# The strain along [001] under uniaxial stress at which CaSe (rock salt) reaches a target mean nearest-neighbour distance

For CaSe (rock salt), we search for the strain along [001] under uniaxial stress at which the mean nearest-neighbour distance equals 2.9330 Å within 0.0006 Å. All runs use MACE-MPA-0+D3(BJ) in MACE 0.3.16. Runs are possible at 0, +1, +2 and +3 %, and at no other setting.

The first run, at 0 %, gives 2.9457 Å. The run at the extreme setting returns a value above the target. This leaves settings on one side only, and the next candidate there is +1 %. It yields 2.9413 Å. Through the last two results, a straight line hits the target near +2.9 %. At +3 %, the nearest setting we can use, we get 2.9331 Å. With this run the target 2.9330 Å is met within the tolerance. The search is complete after three runs.

All runs from the steps above appear below, in the order of calculation.

```
strain (%)  mean nearest-neighbour distance (Å)
0                                        2.9457
1                                        2.9413
3                                        2.9331
```